**Search over pressure for the wanted lattice parameter a of ThB12 (Fm-3m)**

For ThB12 (Fm-3m), we are looking for the pressure that gives a lattice parameter a of 7.5700 Å within 0.0050 Å. Each run is an r2SCAN calculation in the unnamed code. Runs are only possible at 0, 2.5, 5 and 10 GPa.

The first run, at 0 GPa, gives 7.5984 Å. So far the result is too high. Since pressure usually shortens the lattice parameters, we moved to 2.5 GPa next, and that gave 7.5719 Å. This is close enough to the target of 7.5700 Å, and we stop after two runs.